## ZnTe (P6_422): adjusting the biaxial strain in the (11-20) plane to obtain a set volume per atom

I wanted to know at which biaxial strain in the (11-20) plane the volume per atom of ZnTe (P6_422) would come to 25.9 Å³, within 0.1 Å³. This was worked out with PBEsol calculations in VASP. Because runs were possible at -2.4, -1.2, 0, +1.2 and +2.4 % only, the search was restricted to this set of settings.

At +1.2 %, the first calculation gave 25.5 Å³. At this point the value was too low. From physics, stretching a crystal usually gives it more volume. Following this, +2.4 % was run next and gave 25.9 Å³. The result was within the tolerance, and the search ended here after two runs.